Here is how I searched 10 crystals that contain aluminium for an effective electron mass of 0.445 mₑ, to within 0.010 mₑ. Each candidate was calculated separately with PBEsol in ABINIT. The crystal structures I started from were relaxed with PBE.

The table below lists the minimum direct gap of each candidate, which I took from earlier calculations.

| candidate | structure | minimum direct gap (eV) |
|---|---|---|
| AlGaInP3 | P3m1 | 0.897 |
| YAlN2 | R3m | 2.351 |
| ScAl2GaO6 | R3 | 4.148 |
| Al2SbAs | R3m | 0.338 |
| ScAl2BiO6 | R3 | 2.834 |
| YAlO3 | P3m1 | 2.812 |
| Al3AsP2 | P3m1 | 2.253 |
| Al5As2P3 | R3m | 2.049 |
| Al2O3 | Pnnm | 3.296 |
| Al4C3 | R-3m | 1.926 |

From what we already know about crystals that contain aluminium, a larger effective electron mass usually comes with a larger minimum direct gap. That guided the next pick.

I started with YAlO3, whose effective electron mass came out at 0.387 mₑ. That was too low. I tried Al2O3 next, with a minimum direct gap of 3.296 eV, which is larger, and found 0.438 mₑ. So the answer is Al2O3, with 0.438 mₑ. I needed two runs to get there.